The search covers 11 crystals of space group Cm. Target: a band gap of 0.45 eV, tolerance 0.08 eV. Each candidate is calculated separately with BEEF-vdW in VASP 6.6.1. The geometries used here come from an earlier relaxation with HSE06. Known mean atomic mass for all candidates:

```
candidate        mean atomic mass (u)
Na4TiZn2SnSe6S2                 57.95
Ag2HgSiTeSe2O                   93.24
GeSiC2                          31.18
Mg2Cd3Te3Se2                    92.66
Si3GeC4                         25.62
Na2TiZnSe3S                     53.52
Ag2HgSiTe2SeO                   99.32
Ag2HgSiSe3O                     87.17
Na2ZnSnSe3S                     62.38
Ag2HgSiTe3O                    105.40
SiGe3C4                         36.75
```

Within crystals of space group Cm, earlier results link a higher mean atomic mass to a smaller band gap in most cases. The selection relies on this.

Starting with Ag2HgSiSe3O, the calculated band gap is 0.31 eV. To raise the value, a crystal with a lower mean atomic mass is taken: Na4TiZn2SnSe6S2, at 57.95 u. Its result is 0.76 eV. Since the value exceeds the target, Na2ZnSnSe3S is chosen next for its higher mean atomic mass of 62.38 u. Result: 0.47 eV. This is the crystal sought, and the search ends.